The aim was to identify the strain along [001] under uniaxial stress at which Ba2ZrTiO6 (Fm-3m) has a band gap of 2.348 eV, within 0.004 eV. To this end, PBE calculations were carried out with SIESTA. The atomic positions and cell parameters had been optimized with PBEsol before these calculations were performed. No runs are possible at settings other than -3.6, -2.4, -1.2 and 0 %.

A value of 2.325 eV resulted from the initial run at -1.2 %. A second run at 0 % was made to determine the direction, since the first value was too low. It yielded 2.350 eV. This result agrees with the target within the tolerance, so that no further runs were required. Exactly 2.348 eV would be reached at approximately -0.10 %, as estimated by interpolation between the runs.